Picking a crystal from films with (100) faces by its work function

Among 9 films with (100) faces, we look for one with a work function of 3.86 eV, to within 0.04 eV. Calculations use WC in SIESTA, one candidate per run. From earlier calculations, the mean nearest-neighbour distance of each candidate is already known:

```
candidate          crystal structure                     film  mean nearest-neighbour distance (Å)
NbW(100)                        Cmmm                    8.0 Å                               2.6784
LaRhGe3(100)                    I4mm                    6.6 Å                               2.5859
Al2CoNi(100)                    P2_1                   13.7 Å                               2.3816
Zn3Hg3Br2F10(100)                  –  10 Å, Br at the surface                               2.1167
TiSi(100)                       Cmmm                   10.9 Å                               2.6140
AgAu2Sn(100)                       –   7 Å, Au at the surface                               2.9055
NiGe(100)                       Pnma                    7.9 Å                               2.3687
MgZnPb2(100)                       –  11 Å, Zn at the surface                               3.0592
KNi2Se2(100)                  I4/mmm                    7.7 Å                               2.5251
```

Among films with (100) faces, a larger mean nearest-neighbour distance has mostly gone with a smaller work function in earlier results, and this guides which candidate we try.

1. For Al2CoNi(100), the first crystal calculated, the work function is 4.43 eV.
2. The value is above the target. A larger mean nearest-neighbour distance is therefore sought, and TiSi(100) (2.6140 Å) is calculated next, giving 3.65 eV.
3. The linear estimate from the last two results points to a mean nearest-neighbour distance near 2.5514 Å. The nearest remaining crystal is KNi2Se2(100) (2.5251 Å), which gives 3.84 eV.

The value is within the tolerance, so the search ends with this crystal after three runs.